**Which of the crystals that contain calcium came closest to the wanted shear modulus**

Which of 14 crystals that contain calcium had a shear modulus of 33.49 GPa, within 2.00 GPa? To find out, we calculated the shear modulus of one candidate at a time, using SevenNet-l3i5 in SevenNet.

For each candidate, the volume per atom was available from earlier calculations, and we gathered these values into the table below.

| candidate | structure | volume per atom (Å³) |
|---|---|---|
| BaCa2F6 | P-3m1 | 16.1 |
| Ca3Ag2 | P4/mbm | 29.5 |
| Ca2ZnCdO4 | P4/mmm | 13.1 |
| CaMgGe | half-Heusler | 26.2 |
| CaHf2O5 | Cmcm | 14.7 |
| SrCa3Al6O13 | R3m | 15.6 |
| Cs2CaHgF6 | Fm-3m | 19.9 |
| CaTaNO2 | P4/mmm | 13.1 |
| Ca2AuO3 | C2/m | 14.4 |
| CaZn3O4 | Amm2 | 14.3 |
| CaZnSn2O6 | R3 | 12.9 |
| SrCaNb2O6 | Imm2 | 13.2 |
| Ca2MgPdPt | Imm2 | 22.8 |
| CaCN2 | R-3m | 14.9 |

We used a trend seen in earlier results for crystals that contain calcium: those with a larger volume per atom mostly had a lower shear modulus. This guided which candidate we picked. The first candidate was Cs2CaHgF6, and its shear modulus came out as 16.85 GPa. The result was below the target. We therefore picked BaCa2F6, with a smaller volume per atom of 16.1 Å³, and got 26.73 GPa. We drew a straight line through the last two results. It reached the target at a volume per atom of about 13.5 Å³, so we took SrCaNb2O6, the closest remaining candidate at 13.2 Å³. It gave 52.63 GPa. The last two results defined a straight line, which met the target at a volume per atom of about 15.3 Å³. We chose SrCa3Al6O13 (15.6 Å³) as the closest match and obtained 32.54 GPa. Since this matched the target of 33.49 GPa closely enough, we had found the crystal we wanted.